The aim is to find, among 8 crystals that contain sulfur, one with a density of 3.932 g/cm³ (tolerance 0.090 g/cm³). Each candidate is calculated in turn with LAK in VASP.

Candidates with their known mean atomic mass:

```
candidate	structure	mean atomic mass (u)
Li2VCuS4	P-42m	32.08
Mg5SeS4	I-4m2	32.87
KTaS3	cubic perovskite	63.25
NaAgS	I4/mmm	54.31
LiInS2	R-3m	46.47
YS	rock salt	60.48
Sr2SeS	P4/mmm	71.57
MgS	rock salt	28.18
```

For crystals that contain sulfur, previous results show a trend: higher mean atomic mass, mostly higher density. The choice of candidates follows it.

1. YS first: 4.615 g/cm³.
2. Since the value is too high, a lower mean atomic mass is needed. LiInS2, with 46.47 u, gives 3.978 g/cm³.

This crystal meets the target within the tolerance. Total: two runs.